## Exercise: adjusting the strain along [111] under uniaxial stress to set the mean nearest-neighbour distance of GaN (zinc blende)

Using UPET 0.3.1 with PET-MAD-S 1.6, we search for the strain along [111] under uniaxial stress at which the mean nearest-neighbour distance of GaN (zinc blende) equals 1.950 Å within 0.001 Å. Calculations are possible at -1.5, 0, +1.5 and +3 %, but not at any setting in between.

A first run at 0 % yields 1.947 Å. The current value is too low, and stretching a crystal usually moves its atoms apart. This points towards +3 %, where the result is 1.954 Å.

From a straight line through the two most recent points, the target lies near +1.3 %. At +1.5 %, the nearest available setting, the result is 1.950 Å. The target of 1.950 Å is met within the tolerance, and the search ends here.